## Pressure as a means to set the minimum direct gap of Cs2SnCl6 (Fm-3m)

The question is at which pressure the minimum direct gap of Cs2SnCl6 (Fm-3m) reaches 3.01 eV, within 0.01 eV. Calculations with r2SCAN in the unnamed plane-wave code answer it. The available runs are limited to 0, 0.5, 1 and 2 GPa.

Starting at 0 GPa, the value is 3.19 eV. Too high a result at the end of the range leaves only one direction open. The first run gave such a result. The next run therefore uses 0.5 GPa. It yields 3.14 eV.

A straight line through the last two runs reaches the target at about 1.80 GPa. The nearest setting available is 2 GPa. It gives 3.01 eV. The result is close enough to the target. The search took three runs.